We have 12 crystals of the WC type and want one whose mean nearest-neighbour distance is 3.265 Å, give or take 0.050 Å. We calculate the mean nearest-neighbour distance for one candidate after another with MACE-MPA-0 in MACE 0.3.16. The mean atomic mass is known for each crystal, and we list it below:

```
candidate,mean atomic mass (u)
HfN,96.2
HfFe,117.2
CrC,32.0
TiAu,122.4
MoN,55.0
WN,98.9
AlN,20.5
AgAu,152.4
HfV,114.7
LuZr,133.1
LuHf,176.7
ScN,29.5
```

For crystals of the WC type, earlier results tell us something useful: when the mean atomic mass is higher, the mean nearest-neighbour distance is mostly larger too. So we let the mean atomic mass steer the search.

Our first calculation, for ScN, gives a mean nearest-neighbour distance of 2.302 Å. The result is below the target, so we go for a higher mean atomic mass. With LuZr, at 133.1 u, we get 3.309 Å. This crystal fits 3.265 Å, and the search ends here after two runs.